# CuBiTeO (P4/nmm): adjusting strain along [001] under uniaxial stress to reach a given density

Using UPET at the PET-OMAD-S level, we searched for the strain along [001] under uniaxial stress giving CuBiTeO (P4/nmm) a density of 8.95 g/cm³, within 0.02 g/cm³. We can carry out calculations at -3, -1.5, 0, +1.5 and +3 %, and at no other settings.

At -1.5 % the result is 9.13 g/cm³. The value so far is too high. Since stretching a crystal usually lowers its density, the next run uses +1.5 %, which gives 9.00 g/cm³. The last two points, joined by a straight line, meet the target at about +2.7 %. We used +3 %, the nearest setting, which gives 8.92 g/cm³. The target of 8.95 g/cm³ is bracketed by +1.5 % and +3 %, which sit next to each other among the settings. Neither result is within the tolerance. +3 % is the nearer, at 8.92 g/cm³, and a straight line between the two reaches the target at about +2.4 %.